**Finding a target net spin moment per atom among crystals of space group C2/m**

Here we search 11 crystals of space group C2/m for a net spin moment per atom of 1.2 μB, allowing 0.1 μB. The calculations use r2SCAN in VASP and treat one candidate at a time. The crystal structures used here had been relaxed beforehand with PBEsol.

Before starting, it helps to recall the density of states near the Fermi level of the candidates, known from earlier calculations:

| candidate | DOS within 0.2 eV of the Fermi level (states/eV per atom) |
|---|---|
| AlFeBi2O6 | 0.25 |
| CoCu3 | 0.48 |
| ScFeBi2O6 | 0.09 |
| AlRuSb2O6 | 0.19 |
| Cr3Se4 | 0.24 |
| Co3Se4 | 0.49 |
| CoPd | 0.85 |
| CoRh | 1.05 |
| FeCo3Si2 | 0.50 |
| Co5Ir | 0.90 |
| VBiTe4 | 0.73 |

Earlier results for crystals of space group C2/m show that those with a higher density of states near the Fermi level mostly have a larger net spin moment per atom. We use this to guide the choice of candidates.

Our starting candidate is Co5Ir. Its net spin moment per atom turns out to be 1.7 μB. Since the value is too high, the next candidate should have a lower density of states near the Fermi level. We take VBiTe4, with 0.73 states/eV per atom, which gives 0.3 μB. A linear estimate gives a density of states near the Fermi level of about 0.84 states/eV per atom. Among the remaining candidates, CoPd comes closest at 0.85 states/eV per atom. It gives 1.2 μB. That matches the target of 1.2 μB, so this is the crystal we wanted, and the search is complete after three runs.